# Picking one of the sheets that contain selenium by its electron affinity

I looked for a crystal among 15 sheets that contain selenium whose electron affinity is 5.59 eV to within 0.06 eV, computing one at a time with HSEsol in VASP. The crystal structures used here were relaxed with PBE+D3(BJ) first. Previous calculations provide the band gap for each candidate, listed below.

```
candidate,form,band gap (eV)
SnSe2,single layer,1.4
HfSeS,2 layers,1.3
Sb2TeSe2,single layer,1.2
GeSnSe4,2 layers,0.7
ZrHfSe4,single layer,1.0
WSeS,4 layers,1.3
SnSeS,2 layers,1.4
WSe2,2 layers,1.8
GaSe,single layer,2.9
BiSbSe2I2,2 layers,2.0
BiSbTeSe2,2 layers,0.8
In2SeS,2 layers,2.0
As2Se3,single layer,2.2
WMoSe4,3 layers,1.5
PtSe2,"parallel, Se over Pt",1.2
```

The choice uses a trend from earlier results for sheets that contain selenium: where the band gap is larger, the electron affinity is mostly smaller.

Starting with As2Se3: 3.61 eV. As the value fell short of the target, GeSnSe4, whose band gap is smaller at 0.7 eV, was calculated next and gave 5.61 eV. This crystal fits, so the search stops.